In this example, the question is at which pressure the lattice parameter a of Sb (Pm-3m) reaches 3.0619 Å, within 0.0020 Å. To answer it, we run calculations with PBEsol in SIESTA. In this tutorial, the only settings we can run are 0, 0.5, 1, 1.5 and 2 GPa.

The first calculation, at 0 GPa, gives 3.0864 Å. So far the value is too high. Since pressure usually shortens the lattice parameters, the next setting should lie on the side this points to, so we try 1 GPa. It gives 3.0701 Å. A straight line through the last two runs reaches the target at about 1.50 GPa. The nearest available setting is 1.5 GPa, which gives 3.0615 Å. Here the result matches the target of 3.0619 Å within the tolerance, and the search ends.